The aim is to find the biaxial strain in the (10-10) plane at which the minimum direct gap of ZnGeO3 (R-3) equals 4.112 eV to within 0.006 eV. Calculations were performed with HSE06@PBE in GPAW 26.7.0. Structural relaxation was carried out beforehand with PBE. Within this data set, the setting takes the values -1, -0.5, 0, +0.5 and +1 % only.

The initial calculation at 0 % yields 4.063 eV.
This is below the target. A single run does not show which direction to take, so a second run was made at +1 %, giving 3.917 eV.
Drawing a straight line through the last two points places the target at about -0.34 %. The run at -0.5 %, the nearest available setting, gives 4.095 eV.
The previous change moved the value toward the target without reaching it. Continuing in the same direction, the run at -1 % gives 4.126 eV.
The results at the neighbouring settings -1 % and -0.5 % enclose the target of 4.112 eV, and both miss it by more than the tolerance. The closest value, 4.126 eV, belongs to -1 %. Linear interpolation places the target near -0.77 %.

The runs described above are listed below in the order in which they were performed.

| strain (%) | minimum direct gap (eV) |
|---|---|
| 0 | 4.063 |
| 1 | 3.917 |
| -0.5 | 4.095 |
| -1 | 4.126 |